# A crystal with a set surface energy among films with (11-20) faces

Goal: among 14 films with (11-20) faces, one with a surface energy of 0.69 J/m², within 0.10 J/m². Candidates run one by one with PET-OMat-S in UPET.

From earlier calculations, the candidates have the following mean nearest-neighbour distances.

```
candidate         crystal structure    film  mean nearest-neighbour distance (Å)
CuInS2(11-20)                  P3m1   5.9 Å                                 2.32
Al3As2P(11-20)                 P3m1  10.0 Å                                 2.41
Al2Ga3As5(11-20)                R3m   6.0 Å                                 2.47
ZnCdTeSe(11-20)                P3m1   4.3 Å                                 2.52
MgCdS2(11-20)                  P3m1   4.1 Å                                 2.41
TiTaC(11-20)                   P3m1  10.7 Å                                 2.10
Cr2AlC(11-20)              P6_3/mmc   7.1 Å                                 2.10
MgZn3CdS5(11-20)                R3m   5.8 Å                                 2.33
TaSi2C3(11-20)                 P3m1   5.6 Å                                 1.76
SnC(11-20)                     P3m1   5.3 Å                                 1.90
CdSnP2(11-20)                  P3m1   4.1 Å                                 2.47
TiTaC2(11-20)                  R-3m   9.4 Å                                 2.13
K4ZnP2(11-20)                  R-3m   5.6 Å                                 2.78
GaIn3AsN3(11-20)               P3m1   8.9 Å                                 2.16
```

For films with (11-20) faces, earlier results link a larger mean nearest-neighbour distance mostly to a lower surface energy, which guides the next choice. Run 1 is TiTaC2(11-20), with surface energy at 3.30 J/m². To bring the result down, K4ZnP2(11-20) was tried, having a larger mean nearest-neighbour distance of 2.78 Å. It gives 0.22 J/m². That is too low, so the next candidate has a smaller mean nearest-neighbour distance: ZnCdTeSe(11-20), with 2.52 Å. It gives 0.10 J/m². ZnCdTeSe(11-20) moved away from the target, against the rule of thumb, so mean nearest-neighbour distance is not all that counts. The search continues. Since that falls short, we go for a smaller mean nearest-neighbour distance. Al3As2P(11-20), with a mean nearest-neighbour distance of 2.41 Å, gives 0.75 J/m². This is the crystal sought, found after four runs.